Finding the shear strain between [11-20] and [1-100] at which CdTe (wurtzite) reaches a target minimum direct gap

This search varies the shear strain between [11-20] and [1-100] for CdTe (wurtzite) until its minimum direct gap comes within 0.01 eV of 0.49 eV. Each run uses PBEsol in FLEUR. These calculations use structures relaxed earlier with HSE06. Runs are possible only at 0, +1.5, +3 and +4.5 %.

The first try uses +1.5 % and yields 0.55 eV.

That is too high. One run does not show which way to go, so a second run follows at 0 %. It gives 0.58 eV.

A linear estimate places the target at about +4.5 %. Since +4.5 % is the nearest available setting, the next run uses it and gives 0.49 eV.

This lies within the tolerance, so the search ends after three runs.

In order of execution, the runs are as follows.

| strain (%) | minimum direct gap (eV) |
|---|---|
| 1.5 | 0.55 |
| 0 | 0.58 |
| 4.5 | 0.49 |